**Matching a wanted mean nearest-neighbour distance within a set of crystals of space group I-4m2**

The target is a mean nearest-neighbour distance of 2.88 Å, within 0.02 Å. There are 9 crystals of space group I-4m2 to choose from. Each is calculated in turn with PBE in VASP.

The mean atomic mass is known for all candidates. It is listed below.

| candidate | mean atomic mass (u) |
|---|---|
| Ga2GeTe4 | 103.2 |
| CdHg4Te5 | 155.3 |
| Si5Ge4C | 44.3 |
| SnBi | 163.8 |
| NbMnN | 54.0 |
| AlGa4Sb5 | 91.5 |
| AlSb2As3 | 82.5 |
| SiGe9 | 68.2 |
| GeSb2Se4 | 90.3 |

We choose candidates using a trend in earlier results for crystals of space group I-4m2. In these, the mean nearest-neighbour distance is mostly larger when the mean atomic mass is higher.

The first candidate is NbMnN. Its mean nearest-neighbour distance comes out at 2.03 Å.

Since the value is too low, we move to a higher mean atomic mass. The candidate is SnBi (163.8 u), which gives 3.21 Å.

Too high. A crystal with a lower mean atomic mass is next. Ga2GeTe4 has 103.2 u and gives 2.82 Å.

This is under the target. Next is CdHg4Te5, with a higher mean atomic mass of 155.3 u. The result is 2.88 Å.

This is the crystal we were looking for. No more candidates are needed.